One candidate at a time, LDA calculations in the unnamed code give the change in volume per atom of 8 tantalum-doped crystals, with the aim of reaching 1.0 % within 0.1 %. For each candidate, the distance to the site's neighbours is already known from earlier calculations and is given below.

```
candidate,crystal structure,defect,mean distance to neighbours (Å)
Ti,P6/mmm,"Ta-doped, cell of 36 atoms",2.8150
ZrHfC,Pmn2_1,"Ta-doped, cell of 24 atoms",2.1705
Zr2NbMoN4,Pmm2,"Ta-doped, cell of 32 atoms",2.2074
ZrHf2Ti2N5,R3m,"Ta-doped, cell of 40 atoms",2.1928
MnMoO4,P2/c,"Ta-doped, cell of 24 atoms",1.9749
TiO2,P4_2/mnm,"Ta-doped, cell of 24 atoms",1.9656
HfAl3,I4/mmm,"Ta-doped, cell of 40 atoms",2.8222
ZrTiO4,I-4m2,"Ta-doped, −1% biaxial strain in the (001) plane, cell of 30 atoms",1.9729
```

Since earlier results for tantalum-doped crystals show that those with a larger distance to the site's neighbours mostly have a smaller change in volume per atom, the distance to the site's neighbours of each candidate offered a guide to where its change in volume per atom would lie.

The search starts with Ta-doped HfAl3, which gives a change in volume per atom of −0.7 %.

The result is too low. Turning to a smaller distance to the site's neighbours, the next candidate is Ta-doped ZrHf2Ti2N5 (2.1928 Å), which gives −0.7 %.

The result lies below the target. The next candidate therefore has a smaller distance to the site's neighbours: Ta-doped TiO2, at 1.9656 Å, which gives 2.0 %.

According to a straight line through the last two results, a distance to the site's neighbours of about 2.0497 Å should meet the target. The closest of the remaining crystals is Ta-doped MnMoO4, with 1.9749 Å, which gives 1.0 %.

The crystal therefore meets the condition, and no further candidates need to be checked.